### Finding the biaxial strain in the (001) plane at which BaTiO3 (P4mm) reaches a target band gap

Which biaxial strain in the (001) plane gives BaTiO3 (P4mm) a band gap of 2.223 eV, allowing 0.005 eV? The answer comes from calculations with rSCAN, run in GPAW. The crystal structures had been relaxed with PBE before these calculations. Runs can only be done at -3.6, -2.4, -1.2 and 0 %. Nothing in between is available.

We start at 0 % and obtain 2.151 eV.

Run 1 was at an end of the available range. The value was too low. The search continues on the one remaining side. Setting -2.4 % gives 2.226 eV. The target of 2.223 eV is met within the tolerance, and the search finishes after two runs.